Goal: find which of 12 crystals that contain hafnium has a maximum zone-centre phonon frequency without LO shift of 474.1 cm⁻¹, within 20.0 cm⁻¹. We calculate the maximum zone-centre phonon frequency without LO shift one candidate at a time with PET-OMat-S in UPET 0.3.1.

For guidance we list the known mean atomic mass of each candidate:

| candidate | structure | mean atomic mass (u) |
|---|---|---|
| HfCr4C5 | R-3m | 44.65 |
| Hf2Ta3C5 | R-3m | 95.99 |
| HfAl2W3C2 | P3m1 | 101.00 |
| HfVN2 | P4/mmm | 64.36 |
| Hf4Si3Ge | P2/m | 108.86 |
| Zr2HfO6 | C2 | 50.77 |
| HfIn2WO7 | Cm | 64.00 |
| HfTi2C3 | P-3m1 | 51.71 |
| Hf2TiTaN4 | Cmmm | 80.23 |
| ZrHfIn6 | I4mm | 119.83 |
| ZrHf2C2N | P3m1 | 81.04 |
| HfPbSO2 | P4/mmm | 89.95 |

For crystals that contain hafnium, earlier results link a higher mean atomic mass to a lower maximum zone-centre phonon frequency without LO shift in most cases. That guides which candidate comes next. We start with HfCr4C5 and get 667.5 cm⁻¹. Above target, so a higher mean atomic mass is next: HfVN2 (64.36 u) gives 534.6 cm⁻¹. From the last two results, a straight line places the target at a mean atomic mass of about 73.33 u. Hf2TiTaN4, with 80.23 u, lies closest and yields 572.5 cm⁻¹. The result for Hf2TiTaN4 moves away from the target, against the rule of thumb. So the mean atomic mass is not all that counts, and we continue. Since the value is too high, we try HfPbSO2, which has a higher mean atomic mass (89.95 u). Result: 465.4 cm⁻¹. That settles it. This crystal is the one sought, found after four runs.